Calculations with SevenNet-l3i5 in SevenNet are carried out at several values of the strain along [010] under uniaxial stress until the volume per atom of Si5Ge6Sn (C2) lies within 0.01 Å³ of 23.02 Å³. Runs can be performed only at 0, +1, +2 and +3 %.

At 0 %, the starting point, the result is 22.94 Å³. The search has so far produced a value that is too low. Because stretching a crystal usually gives it more volume, it proceeds to +2 %, where the result is 23.10 Å³.

A straight line through the last two runs reaches the target at about +1.0 %. The nearest available setting, +1 %, gives 23.02 Å³. This falls within the tolerance of the target, so the search ends.